## A target effective electron mass among crystals of space group Cm

Our search covers 8 crystals of space group Cm. The target is an effective electron mass of 0.331 mₑ with a tolerance of 0.006 mₑ. Each step is one calculation with revPBE+D3 in SIESTA.

For every candidate, the band gap is already known from earlier calculations. Here they are.

| candidate | band gap (eV) |
|---|---|
| AlInO3 | 1.872 |
| ZnBe2CdTe3Se | 1.929 |
| ZnBe2CdSe4 | 2.213 |
| ZnBe2CdTe2Se2 | 1.637 |
| ZnBe2CdTe4 | 2.121 |
| Al4Sb2AsP | 1.001 |
| ZnBe2CdTeSe3 | 2.018 |
| Al2SbAs | 1.135 |

We can make use of earlier results for crystals of space group Cm. In those, the band gap and the effective electron mass mostly move in opposite directions, so a larger band gap points to a smaller effective electron mass.

Our first calculation is for ZnBe2CdSe4. The effective electron mass is 0.176 mₑ.

We are below the target, so the next crystal should have a smaller band gap. Al2SbAs fits, with 1.135 eV, and gives 0.334 mₑ.

The result lies within the tolerance, so we have found the crystal we wanted after two runs.